The task is to find the biaxial strain in the (010) plane for which the density of SnO2 (Pbcn) equals 7.084 g/cm³, allowing 0.010 g/cm³. Runs are done with PBEsol in VASP. Only -2, -1, 0, +1 and +2 % can be run, and nothing else is available.

Run 1, at 0 %, gives 6.971 g/cm³.

−1 % next, because the value is too low and stretching a crystal usually lowers its density. Result: 7.040 g/cm³.

The last two runs, joined by a straight line, meet the target at roughly −1.6 %. Using −2 %, the nearest available, gives 7.109 g/cm³.

The target of 7.084 g/cm³ lies between the results of the neighbouring settings −2 % and −1 %. Both fall outside tolerance, so the search stops here. −2 % is the nearer, at 7.109 g/cm³. A straight line between them meets the target at roughly −1.6 %.

All runs described above are listed below in the order in which they were made.

| strain (%) | density (g/cm³) |
|---|---|
| 0 | 6.971 |
| −1 | 7.040 |
| −2 | 7.109 |